r2SCAN calculations with the unnamed code locate the pressure giving CuPd (CsCl type) a volume per atom of 12.295 Å³ (tolerance 0.050 Å³). Calculations are available only at 0, 4, 8, 12 and 16 GPa.

At 0 GPa, the result is 13.232 Å³.

Because pressure lowers the volume per atom, a value that is too high points to 4 GPa. It gives 12.946 Å³.

A linear estimate from the last two runs points to about 13.1 GPa. We run the nearest setting, 12 GPa, and obtain 12.470 Å³.

A straight line through the last two runs reaches the target at about 14.9 GPa. The nearest available setting, 16 GPa, gives 12.266 Å³.

The result lies within tolerance, so the search stops after four runs.